The question is which biaxial strain in the (001) plane gives ZnHg2Te3 (C2) a band gap of 0.68 eV, with a tolerance of 0.01 eV. LDA calculations in FLEUR settle it. The crystal structures were relaxed beforehand with PBE. The choice is limited to -1, 0, +1 and +2 %, since calculations are possible at these settings and at no others.

At 0 %, the first calculation gives 0.53 eV. That is too low, and one run does not show which way to go, so a second run follows at +2 %. It gives 0.68 eV. Since the result is within the tolerance, the search ends.